### A search among crystals that contain germanium for a given volume per atom

This search looks among 16 crystals that contain germanium for one with a volume per atom of 15.89 Å³, within 0.70 Å³. Candidates are calculated one by one with PBEsol in the unnamed code. The table below gives the mean atomic mass of each candidate, which is already known.

```
candidate,structure,mean atomic mass (u)
Ge7Sn,Pmm2,78.39
Cs2GePbBr6,Fm-3m,102.51
Cu4GeTe5,R-3m,96.48
Ge2SnTe3,Cm,107.80
GeSnSe2,R-3m,87.32
TiGe,Cmcm,60.25
La2Mn3Ir3Ge4,P2/m,109.15
GeSnO4,P2/c,42.56
SiGe3SnPb2C,Amm2,98.89
NiPtSiGe,Pmn2_1,88.62
ZrSiGe4Sn2,Cm,80.91
Hf2SiGeTe2,P-4m2,118.82
Al2GeC,P6_3/mmc,34.65
Si2GeSnO8,P1,31.29
TiZn2GeO6,R3,34.73
BaSrGe2O6,Fm-3m,46.62
```

Earlier results for crystals that contain germanium show a trend. Those with a higher mean atomic mass mostly have a larger volume per atom. We use this to guide the choice. We start with Cs2GePbBr6, which gives 36.39 Å³. The value exceeds the target. Si2GeSnO8, whose mean atomic mass is lower at 31.29 u, is calculated next. It gives 15.45 Å³. The result is close enough to the target of 15.89 Å³. This crystal is the answer, found after two runs.